Search over 11 crystals that contain scandium for an effective hole mass of 0.37 mₑ, within 0.05 mₑ. One LDA calculation per candidate, run in SIESTA 5.4.2. All geometries come from a prior relaxation with PBE.

The table lists the band gap of each candidate, taken from earlier calculations.

```
candidate            band gap (eV)
ScAl2GaO6 (R3)                 4.3
KScSn2O6 (Amm2)                0.6
YScO3 (P2/m)                   3.4
ScAlO3 (R3c)                   4.6
Sc2ZnO4 (spinel)               2.9
YSc2Al2N5 (Immm)               0.4
ScAlIn2N4 (Pm)                 1.2
Sc3In2N5 (I4/mmm)              0.4
YScAlN3 (I4mm)                 0.3
ScNbO4 (P-4m2)                 1.8
Sc2Al2GaInN6 (Amm2)            0.7
```

The choice of candidates follows a trend seen earlier for crystals that contain scandium. Those with a larger band gap mostly have a larger effective hole mass. Run 1, ScNbO4: 1.39 mₑ. Too high, so a crystal with a smaller band gap is next: YScAlN3 (band gap 0.3 eV). It gives 0.39 mₑ. This crystal is the one that was looked for, and the search ends.